# Searching among crystals of space group Pm for a given volume per atom

There are 10 crystals of space group Pm to choose from. We want one whose volume per atom is 16.6 Å³, within 0.7 Å³, and we calculate one candidate at a time with PBE in VASP 6.6.1. The mean atomic mass of every candidate is known beforehand and is shown below.

| candidate | mean atomic mass (u) |
|---|---|
| ZrTi2NiSi4 | 45 |
| Sn2Pb2Te2SeS | 127 |
| CoPdSiGe | 67 |
| Ag3Au2PdSn2 | 133 |
| KAgH2O2 | 30 |
| Na2H2SO | 16 |
| ZrHfCoP | 90 |
| HfWSi2O8 | 46 |
| Al3In3Co2Cu2 | 67 |
| ScGaSb2Te5Se | 108 |

Among crystals of space group Pm, a higher mean atomic mass has mostly gone with a larger volume per atom in earlier results. This helps us decide which candidate to try.

The first candidate is Sn2Pb2Te2SeS, which gives 31.0 Å³. We are above the target, so the next crystal should have a lower mean atomic mass. HfWSi2O8 fits, with 46 u, and gives 10.0 Å³. The value is below the target. We therefore choose ZrHfCoP, which has a higher mean atomic mass of 90 u, and obtain 16.4 Å³. This crystal meets the target of 16.6 Å³. The search took three runs.